The electron affinity is calculated with WC in SIESTA 5.4.2 for one candidate at a time, until one of 12 films with (001) faces that contain oxygen gives 3.370 eV within 0.100 eV. Structures relaxed beforehand with PBEsol were used. Values of band gap already calculated for the candidates are collected in the following table.

```
candidate       crystal structure                    film  band gap (eV)
CdSe2O5(001)                 C2/c                  13.1 Å           3.01
Na2SO4(001)                  Fddd                   6.2 Å           4.98
ZrHfO4(001)                  P2_1                  15.6 Å           3.40
SrWO4(001)                 I4_1/a                   8.9 Å           4.37
LaScO3(001)                  Pnma                  11.3 Å           3.64
Zr3Se2O4(001)                   –  8 Å, Se at the surface           0.77
BaLa2HfO6(001)             P2_1/c                  17.4 Å           3.37
ZrTiO4(001)                  P2/c                  12.7 Å           2.20
ZrO2(001)                       –   8 Å, O at the surface           3.81
SiGeN2O(001)                 P2_1                  19.2 Å           2.82
LiNbO3(001)                  C2/c                   4.9 Å           2.86
ZnSiO3(001)                  C2/m                   5.5 Å           2.69
```

In choosing among the candidates, use is made of the observation that, for films with (001) faces that contain oxygen, a larger band gap mostly goes with a smaller electron affinity. The first candidate is ZrTiO4(001), with an electron affinity of 3.638 eV. Too high. A larger band gap is chosen next, that of ZnSiO3(001) (2.69 eV), which yields 4.386 eV. The result for ZnSiO3(001) moved away from the target, against the rule of thumb, so the band gap is not all that counts. The search is continued. Since the value is too high, ZrHfO4(001) is calculated next for its larger band gap of 3.40 eV. The result is 0.851 eV. From a straight line through the two latest results, a band gap of about 2.89 eV is expected. Of the remaining crystals, LiNbO3(001) (2.86 eV) is nearest, giving 3.337 eV. The crystal sought is thus identified after four runs.